My aim was to find the biaxial strain in the (0001) plane for which the minimum direct gap of Na2HCl (R-3m) comes to 4.80 eV with an accuracy of 0.01 eV. I did this with r2SCAN in GPAW 26.7.0. I could only run the calculations at -2.4, -1.6, -0.8 and 0 %.

My first run, at -2.4 %, gave 4.85 eV.

Since I had started at one end of the range and the result was too high, I could only move in one direction. I chose -0.8 % next, and it gave 4.76 eV.

From a linear estimate based on the last two runs, the target should be at about -1.51 %. I ran the closest available setting, -1.6 %, and got 4.80 eV.

Since this lies within the tolerance, I took it as the final result and stopped.